### Finding the pressure that gives BN (wurtzite) a chosen lattice parameter a

For BN (wurtzite), the lattice parameter a depends on the pressure. The search seeks a lattice parameter a of 2.543 Å, within 0.002 Å. The calculations use VASP with PBE. Calculations are available only at 0, 2, 4 and 8 GPa.

At 0 GPa, the first result is 2.555 Å. The result so far was too high. Since pressure usually shortens the lattice parameters, the next run used 4 GPa. It gave 2.546 Å.

The last run came closer without reaching the target. The search continues to 8 GPa. This yields 2.538 Å. The search found no setting within the tolerance. The target of 2.543 Å falls between the results for 4 GPa and 8 GPa. No setting lies between these two. The best result is that for 4 GPa, 2.546 Å. A linear estimate puts the target at about 5.5 GPa.

The following table summarizes the runs. Their order is the order in which they were made.

| pressure (GPa) | a (Å) |
|---|---|
| 0 | 2.555 |
| 4 | 2.546 |
| 8 | 2.538 |